# Picking from crystals of space group P3m1 the crystal closest to a target mean nearest-neighbour distance

We look among 9 crystals of space group P3m1 for one whose mean nearest-neighbour distance is 1.9765 Å, to within 0.0200 Å. Each candidate is calculated separately with PET-OMat-S in UPET.

Each candidate with its mean atomic mass, which we already have:

<table>
<tr><th>candidate</th><th>mean atomic mass (u)</th></tr>
<tr><td>ZrNb2CN2</td><td>52.8</td></tr>
<tr><td>B3SbAs2</td><td>50.7</td></tr>
<tr><td>Al2AgAuS4</td><td>60.9</td></tr>
<tr><td>Hf2Si3C5</td><td>50.1</td></tr>
<tr><td>Ta3Mo3Si2C4</td><td>77.9</td></tr>
<tr><td>Hg4Se3S</td><td>133.9</td></tr>
<tr><td>VWC2</td><td>64.7</td></tr>
<tr><td>Ni2CuSn</td><td>74.9</td></tr>
<tr><td>HfVRuN3</td><td>62.1</td></tr>
</table>

Earlier results on crystals of space group P3m1 link the two properties. Where the mean atomic mass is higher, the mean nearest-neighbour distance is mostly larger as well, and this guides which candidate to try.

Al2AgAuS4 first. Its mean nearest-neighbour distance is 2.4057 Å.

Above target. Next is B3SbAs2, with a lower mean atomic mass of 50.7 u. Result: 2.1088 Å.

The result is above the target, so we move to a lower mean atomic mass. Hf2Si3C5 has 50.1 u and gives 1.9648 Å.

That settles it. This crystal is the one looked for.